**Tuning the band gap of AlIn3As2P2 (Cm) through the biaxial strain in the (001) plane**

Sought is the biaxial strain in the (001) plane at which AlIn3As2P2 (Cm) has a band gap of 0.479 eV (within 0.010 eV). Calculations with vdW-DF-C09 in SIESTA 5.4.2 are used for this. Prior to these calculations, the structures were relaxed with PBEsol. Runs can be performed at the following settings only: -2, -1, 0, +1 and +2 %.

The first run is made at 0 %, and 0.693 eV is obtained.
Too high a value is found, but one run does not show the direction. A second run at −1 % gives 0.725 eV.
The search is turned around to +1 %, on the other side. This gives 0.612 eV.
Since the last step was in the right direction but too small, +2 % is calculated next, yielding 0.474 eV.
With this, the target of 0.479 eV is met within the tolerance, and the search is ended.